The question was at which biaxial strain in the (001) plane the volume per atom of Ba2ZrHfO6 (Fm-3m) came to 13.90 Å³, within 0.03 Å³. This was answered by PBEsol calculations in VASP. The runs were limited to -3, -2, -1 and 0 %. No other settings were possible.

The series began at 0 %, with a result of 14.53 Å³.

Since the value was too high and stretching a crystal usually gives it more volume, the setting was moved to -1 %. That run gave 14.31 Å³.

Fitting a straight line to the last two runs gave about -2.9 %. The closest setting on hand, -3 %, was run next and gave 13.90 Å³.

That met the target within the tolerance. The search was closed after three runs.